### Selecting from crystals of space group C2/m by Young's modulus

Which of 12 crystals of space group C2/m has a Young's modulus of 341.60 GPa, within 10.00 GPa? The search answers this by calculating one candidate at a time with PET-MAD-S 1.6 in UPET.

The following table gives the volume per atom of each candidate. The values come from earlier calculations.

```json
[
  {"candidate": "ZrHfMo2C4", "volume per atom (Å³)": 11.4},
  {"candidate": "Ta3Nb2C5", "volume per atom (Å³)": 11.2},
  {"candidate": "Mg2CdC3N6", "volume per atom (Å³)": 11.6},
  {"candidate": "K4AgAuAs2", "volume per atom (Å³)": 29.5},
  {"candidate": "ZrHf5C2N4", "volume per atom (Å³)": 12.0},
  {"candidate": "Cs2LiGaH4F2", "volume per atom (Å³)": 16.7},
  {"candidate": "In4TeS3", "volume per atom (Å³)": 27.0},
  {"candidate": "Ga6SbPS4", "volume per atom (Å³)": 18.7},
  {"candidate": "HfW3N4", "volume per atom (Å³)": 10.5},
  {"candidate": "In5Ag2", "volume per atom (Å³)": 22.5},
  {"candidate": "TaWSi4", "volume per atom (Å³)": 13.8},
  {"candidate": "Ti2Nb3N5", "volume per atom (Å³)": 10.3}
]
```

Within crystals of space group C2/m, the Young's modulus is mostly lower where the volume per atom is larger. This rule from earlier results directs the search.

Mg2CdC3N6 is calculated first. It gives 99.94 GPa. The target is higher than this. A smaller volume per atom is needed. Ti2Nb3N5, with 10.3 Å³, yields 332.11 GPa. The target of 341.60 GPa is reached within the tolerance. This crystal is the answer, found after two runs.